The question here is at which pressure the longitudinal speed of sound of In2Au (antifluorite) reaches 3.36 km/s, within 0.01 km/s. We answer it with PBEsol calculations in Quantum ESPRESSO. The available settings are 0, 1, 2, 3 and 4 GPa, and no others can be run.

Our first run is at 0 GPa, with a result of 3.15 km/s.
The first run already used the setting at one end of the range, and the result came out too low. That leaves only the settings on one side, so the next run uses 2 GPa, which gives 3.31 km/s.
A linear estimate from the last two runs gives about 2.6 GPa. The nearest setting we can use is 3 GPa, and it gives 3.38 km/s.
No setting hits the target here. 2 GPa and 3 GPa sit next to each other and their results bracket 3.36 km/s, yet both miss the tolerance. The nearest one is 3 GPa, at 3.38 km/s, and interpolating linearly between them puts the target at roughly 2.7 GPa.

All runs mentioned so far are listed below in the order they were carried out.

```
pressure (GPa),longitudinal speed of sound (km/s)
0,3.15
2,3.31
3,3.38
```